Among 9 crystals that contain nitrogen, which reaches a mean nearest-neighbour distance of 2.20 Å to within 0.02 Å? VASP calculations with r2SCAN, one candidate at a time, will tell.

The mean atomic mass of each candidate is already known:

```
candidate         mean atomic mass (u)
HfWN2 (P-6m2)                       98
Hf3N2 (R-3m)                       113
Ga2InBN4 (P3m1)                     40
TaNbN2 (Pc)                         75
CaGeN2 (R-3m)                       35
Ti2N (R-3m)                         37
TaVN (P4/nmm)                       82
V4C3N (Pm-3m)                       32
HgSn2C3N6 (C2/m)                    47
```

In earlier results for crystals that contain nitrogen, mean atomic masses and mean nearest-neighbour distances mostly rise together: a higher mean atomic mass, a larger mean nearest-neighbour distance. The selection follows this trend. Starting with HgSn2C3N6, the mean nearest-neighbour distance comes out at 1.46 Å. Too low, so next comes a crystal with a higher mean atomic mass: Hf3N2, at 113 u. It gives 2.26 Å. The value exceeds the target, so the next candidate has a lower mean atomic mass. HfWN2, at 98 u, gives 2.20 Å. This crystal matches the target value 2.20 Å, so the search stops after three runs.